### Finding a target electron affinity among sheets that contain hafnium

We calculate the electron affinity of 10 sheets that contain hafnium one by one with optB88-vdW in CP2K 2026.2 until one lands within 0.1 eV of 4.8 eV. These calculations use structures previously relaxed with PBE+D3(BJ). Earlier calculations supply the band gap for every candidate. The table collects these values.

```
candidate,form,band gap (eV)
Hf3SeS5,2 layers,0.98
ZrHf2S6,2 layers,1.12
HfSn2Se6,single layer,0.34
ZrHf3Se8,single layer,0.53
ZrHfSn2S8,single layer,1.33
ZrHfS4,3 layers,1.05
HfTiS4,single layer,0.43
Hf2Se3S,3 layers,0.60
ZrHfN2Cl2,single layer,2.11
ZrHf3N4Cl4,single layer,2.25
```

For sheets that contain hafnium, earlier results link a larger band gap to a smaller electron affinity in most cases, and the search follows this trend.

Starting with ZrHfS4, we obtain 5.7 eV.

Too high. The next choice is ZrHf3N4Cl4, with a larger band gap of 2.25 eV, and it returns 4.8 eV.

This crystal meets the target of 4.8 eV, so the search ends after two runs.